## Searching crystals of four elements for a target band gap

Among 12 crystals of four elements, one with a band gap of 1.3 eV, within 0.1 eV, is sought. Each candidate gets a separate HSEsol calculation in VASP. The geometries used here were relaxed with PBE in an earlier step. The mean atomic mass is already known for every candidate:

```
candidate           mean atomic mass (u)
ScAl2InN4 (Pm)                     33.72
AlGaAg2S4 (Ama2)                   55.09
TiCdSbN (P3m1)                     74.01
ZnCdSnO4 (Pmc2_1)                  51.50
Na4NbSbAs4 (I222)                  60.63
La2AlRuO6 (P4/mmm)                 50.19
KLaTi2O6 (Amm2)                    36.97
ScTaAl2O7 (Cmmm)                   35.62
Sr2ZrTiO6 (Fm-3m)                  41.03
Sr2TiSnO6 (Amm2)                   43.78
Al4SbAs2P (R3m)                    51.31
NaCaIn3P4 (P-43m)                  59.05
```

For crystals of four elements, earlier results show mean atomic mass and band gap mostly moving in opposite directions. A higher mean atomic mass therefore points to a smaller band gap. The first run, on ZnCdSnO4, yields 1.9 eV. This is too high, so the next candidate has a higher mean atomic mass: Na4NbSbAs4, at 60.63 u. It gives 1.7 eV. Drawing a straight line through the two latest points gives a mean atomic mass near 78.89 u, so TiCdSbN (74.01 u) is next. It gives 1.1 eV. After three runs, the search stops without a result. The results and the search rule place the wanted mean atomic mass between 60.63 u and 74.01 u. None of the untried candidates lies in this interval. The nearest value came from TiCdSbN: 1.1 eV.